Among 14 palladium-doped crystals, the aim is to find one with a substitution energy of −0.83 eV, within 0.06 eV. The substitution energy is calculated with PET-OMat-S in UPET, one candidate at a time.

For each candidate, earlier calculations provide the distance to the site's neighbours. They are summarised below.

```
candidate     crystal structure                                                             defect  mean distance to neighbours (Å)
ScInCu2O4                  P2/m                                         Pd-doped, cell of 32 atoms                            2.019
AlCo2Ni                  I4/mmm                                         Pd-doped, cell of 32 atoms                            2.585
NiSi2                  fluorite                                         Pd-doped, cell of 24 atoms                            2.451
RuGe                  CsCl type                                         Pd-doped, cell of 32 atoms                            2.687
TiAu                     P4/nmm                                         Pd-doped, cell of 32 atoms                            2.990
Nb3Ir                     Pm-3n                                         Pd-doped, cell of 32 atoms                            2.916
Ba2CaIrO6                 Fm-3m                                         Pd-doped, cell of 40 atoms                            2.008
NaPt3B                   P6/mmm                                         Pd-doped, cell of 30 atoms                            2.198
NiAs2                      Pnnm                                         Pd-doped, cell of 24 atoms                            2.497
AgAu3                Cu3Au type                                         Pd-doped, cell of 32 atoms                            2.913
Ni23B6                    Fm-3m                                         Pd-doped, cell of 29 atoms                            2.469
Ba2NaCu2AgO4                P-1                                         Pd-doped, cell of 30 atoms                            2.038
Zr3Ag                    P4/mmm  Pd-doped, −1% biaxial strain in the (001) plane, cell of 32 atoms                            3.085
ZnTe                zinc blende                                         Pd-doped, cell of 32 atoms                            2.652
```

In palladium-doped crystals, the substitution energy and the distance to the site's neighbours have mostly varied in opposite directions in earlier results. The search relies on this tendency when choosing candidates.

The calculation begins with Pd-doped Nb3Ir and yields 1.17 eV.

This result is too high. A crystal with a larger distance to the site's neighbours is taken next. This is Pd-doped Zr3Ag, with a distance to the site's neighbours of 3.085 Å, and it gives −0.86 eV.

This crystal meets the target of −0.83 eV within the tolerance. Two runs were needed in total.